This report tracks a search: we vary the share of Nb replaced by Ta for Nb (bcc) until its volume per atom reaches 17.511 Å³ within 0.008 Å³, calculating with PBEsol in the unnamed code. At present the workflow accepts just the settings 0, 25, 50, 75 and 100 %.

We start at 100 % and get 17.665 Å³. At the outermost setting the first run gives a value that is too high. The remaining candidates all lie on one side, and the next run, with 75 %, gives 17.624 Å³. A straight line through the last two runs reaches the target at about 6 %. The nearest available setting is 0 %, and it gives 17.512 Å³. This falls within the tolerance, which completes the search in three runs.